We search 8 crystals that contain samarium for an elastic constant C12 of 16 GPa, allowing 3 GPa either way. One candidate at a time, the elastic constant C12 is calculated with SevenNet-0 in SevenNet 0.13.0.

Here are the values of volume per atom for the candidates, known from earlier calculations.

<table>
<tr><th>candidate</th><th>volume per atom (Å³)</th></tr>
<tr><td>LaSmCl6 (P-6)</td><td>26.36</td></tr>
<tr><td>SmYO2F2 (R3m)</td><td>14.04</td></tr>
<tr><td>Sm2TiAlO6 (R-3)</td><td>11.39</td></tr>
<tr><td>Sm2NbVO8 (I-4)</td><td>13.19</td></tr>
<tr><td>SmB5P (P4mm)</td><td>11.59</td></tr>
<tr><td>SmS (rock salt)</td><td>22.77</td></tr>
<tr><td>SmMn2AlAs (I4mm)</td><td>17.11</td></tr>
<tr><td>SmY2ClO4 (P4/mmm)</td><td>17.64</td></tr>
</table>

For crystals that contain samarium, earlier results point to an opposite trend: a larger volume per atom mostly means a lower elastic constant C12. That trend guides our choice. Our first calculation is for SmY2ClO4, with a result of 61 GPa. The value lies above the target, so we turn to SmS, whose volume per atom of 22.77 Å³ is larger. It comes out at 35 GPa. The result is above the target. We therefore move to a larger volume per atom and try LaSmCl6 (26.36 Å³), which gives 17 GPa. This is the crystal we were looking for.